Tuning the strain normal to the plane of TaIrGe (half-Heusler) by biaxial strain in the (110) plane

The target is a strain normal to the plane of 1.19 % for TaIrGe (half-Heusler), to within 0.20 %. The setting varied is biaxial strain in the (110) plane, and each run uses rSCAN in GPAW. Of all possible settings, only -2, -1, +1 and +2 % are covered by calculations.

At −1 %, the starting point, the result is 0.88 %.

The value so far is too low. Since a crystal that is stretched in a plane usually gets thinner across it, the next setting is −2 %, on the side this points to. It gives 1.75 %.

No setting meets the target. Neighbouring settings −2 % and −1 % give results on either side of 1.19 %, both outside the tolerance. Of the two, −1 % comes closest with 0.88 %, and a linear interpolation places the target at about −1.4 %.